Matching a required volume per atom within crystals of space group C2/m

Among 10 crystals of space group C2/m, the aim is to find one whose volume per atom equals 25.473 Å³ to within 0.600 Å³. Candidates are calculated one after another with PBE+D3(BJ) in the unnamed code.

The mean atomic mass of each candidate is already known and is listed below.

```
candidate    mean atomic mass (u)
Cd2Ge2P3Cl3                    57
Ba2LaNbO6                      60
SbBr3                          90
Zr3Se2S4                       62
HfTaSi2O8                      45
BiSbTe2Se                     133
HfPt2Te6                      148
Bi4Te3S3                      131
VSn4S10                        56
ZrSnSe4                        88
```

Among crystals of space group C2/m, a higher mean atomic mass mostly goes with a larger volume per atom, according to earlier results. The search makes use of this.

The calculation for BiSbTe2Se, taken first, yields 30.755 Å³. To bring the value down, the next candidate is SbBr3, with a lower mean atomic mass of 90 u. Its result is 34.025 Å³. The value for SbBr3 departs from the expected trend and moves away from the target. This shows that the mean atomic mass is not the sole influence. The search continues. Because the result is too high, HfTaSi2O8 is calculated next. Its mean atomic mass of 45 u is lower, and it yields 12.420 Å³. From a linear estimate, the target corresponds to a mean atomic mass of about 72 u. The search continues with Zr3Se2S4, whose mean atomic mass of 62 u is nearest, and obtains 22.710 Å³. To raise the value, the next candidate is ZrSnSe4, with a higher mean atomic mass of 88 u. Its result is 25.198 Å³. This crystal fulfils the condition, which concludes the search.